Which share of Ge replaced by Si yields a volume per atom of 18.40 Å³ (within 0.10 Å³) for Ge (R-3)? We answer with r2SCAN calculations in VASP. Only 0, 12.5, 50, 87.5 and 100 % are available as settings for the runs.

A first run at 50 % returns 19.38 Å³.
The value is too high. A single run cannot show the direction, so a second run at 0 % follows and gives 20.85 Å³.
A straight line through the last two runs reaches the target at about 83 %. The nearest available setting, 87.5 %, gives 18.45 Å³.
We accept this result, since it falls within the tolerance around the target 18.40 Å³. The search ends after three runs.